### Tuning the density of Al2AsP (Pm) by share of As replaced by Sb

Al2AsP (Pm): which share of As replaced by Sb gives a density of 3.058 g/cm³, to within 0.020 g/cm³? Calculations with PET-MAD-S 1.6 in UPET should answer this. Only 0, 33.3, 66.7 and 100 % can be run, and nothing else is available.

Starting at 33.3 % gives 3.214 g/cm³.

Since the value is too high and one run cannot show the trend, a run at 0 % follows. It gives 3.060 g/cm³. That meets the target of 3.058 g/cm³ within tolerance. No further runs needed.